In this search, the setting that changes is the biaxial strain in the (001) plane, and the goal is a density of 6.043 g/cm³ for ZrH (P4_2/mmc), within 0.009 g/cm³. All runs use PBEsol in VASP. Only the following settings can be computed: -0.8, 0, +0.8 and +1.6 %.

The search opens at -0.8 %, with a result of 6.067 g/cm³. The value so far is too high. Since stretching a crystal usually lowers its density, the next setting to try is +0.8 %, on the side this points to. It gives 5.978 g/cm³. A straight line through the last two runs reaches the target at about -0.37 %. The nearest available setting is 0 %, which gives 6.022 g/cm³. The target of 6.043 g/cm³ lies between the results for -0.8 % and 0 %, two neighbouring settings, but neither of them comes within the tolerance. The closer of the two is 0 %, with 6.022 g/cm³. A straight line drawn between the two results would reach the target at about -0.37 %.

Taken together, the runs described above look like this, listed in the order they were performed.

| strain (%) | density (g/cm³) |
|---|---|
| -0.8 | 6.067 |
| 0.8 | 5.978 |
| 0 | 6.022 |